I tried to identify which of 12 crystals with the half-Heusler structure that contain gold has a density matching 9.6 g/cm³ within 0.1 g/cm³. For this I ran PBEsol calculations in Quantum ESPRESSO, one candidate at a time. For every candidate the mean atomic mass was known beforehand, as shown in the table.

```
candidate  mean atomic mass (u)
ZrInAu                   134.34
TiGaAu                   104.85
YAuPb                    164.36
ZnAlAu                    96.44
MgAuSb                   114.35
MnAuSi                    93.33
ScAuSn                   120.21
HfGaAu                   148.39
HfAlAu                   134.15
ScAuSi                    90.00
TiInAu                   119.89
InAuSn                   143.50
```

For crystals with the half-Heusler structure that contain gold, earlier results suggest that the density is mostly higher when the mean atomic mass is higher. I used this rule to pick candidates.

My first calculation was for HfAlAu, with a result of 11.1 g/cm³.

Because the result was too high, I looked for a lower mean atomic mass and chose TiGaAu at 104.85 u. I got 9.6 g/cm³.

I reached the target with TiGaAu at 9.6 g/cm³, after two runs.